I looked for the biaxial strain in the (0001) plane at which the density of VMoSe2S2 (P3m1) hits 5.53 g/cm³ (tolerance 0.03 g/cm³), using PBE+D3(BJ) in GPAW 26.7.0. Runs are only available at -3, -1.5, 0, +1.5 and +3 %.

First run at 0 %, result 5.65 g/cm³. The value is too high, and since stretching a crystal usually lowers its density, the next run uses +1.5 %. It gives 5.52 g/cm³.

Close enough to 5.53 g/cm³, so that ends the search after two runs. Between the runs, exactly 5.53 g/cm³ corresponds to about +1.38 % by interpolation.